Finding a crystal with a chosen band gap among crystals of two elements

We search 12 crystals of two elements for a band gap of 6.208 eV. The tolerance is 0.200 eV. Candidates are calculated one at a time with PBE+D3(BJ) in GPAW. The crystal structures were relaxed beforehand with PBEsol. Each candidate's mean atomic mass is known in advance, as follows:

```
candidate           mean atomic mass (u)
Mg3As2 (Pn-3m)                      44.6
Au3Bi2 (P-3m1)                     201.8
CdSe (wurtzite)                     95.7
GaP (wurtzite)                      50.3
BeO (wurtzite)                      12.5
BeTe (wurtzite)                     68.3
AlSb (zinc blende)                  74.4
Al2O3 (R-3c)                        20.4
BaCl2 (Pnma)                        69.4
Ba3Si4 (P4_2/mnm)                   74.9
LiI (rock salt)                     66.9
LiI (CsCl type)                     66.9
```

We know something from earlier results. In crystals of two elements, the band gap is mostly smaller when the mean atomic mass is higher. The search uses this. First candidate: Ba3Si4, with a band gap of 0.000 eV. We are below the target. We pick a crystal with a lower mean atomic mass. That is BeO, with 12.5 u, and it gives 7.559 eV. Linear estimate from the last two results: mean atomic mass about 23.7 u. Closest remaining candidate Al2O3 (20.4 u) gives 6.142 eV. This is the crystal we were looking for. Its result matches the target, 6.208 eV.